Among 8 crystals with the wurtzite structure, a crystal with a Debye temperature of 124 K ± 20 K is sought. Candidates are calculated one after another using SIESTA at the PBEsol+D3(BJ) level. For guidance, the mean atomic mass of every candidate, known in advance, is tabulated below.

```
candidate,mean atomic mass (u)
CdTe,120
GeC,42
InP,73
SiC,20
GaAs,72
HgTe,164
GaP,50
ZnTe,96
```

Earlier results for crystals with the wurtzite structure show that those with a higher mean atomic mass mostly have a lower Debye temperature. This is used to guide the choice of candidates. A first calculation for InP gave a Debye temperature of 291 K. Since the value was above the target, ZnTe was tried next, with a higher mean atomic mass of 96 u. The result was 205 K. A linear estimate from the last two points places the target near a mean atomic mass of 118 u. The closest remaining candidate is CdTe, at 120 u, which yielded 146 K. As the last result is too high, HgTe, with a higher mean atomic mass (164 u), was calculated next and gave 120 K. The result lies within the tolerance, and the crystal is taken as the one that was looked for.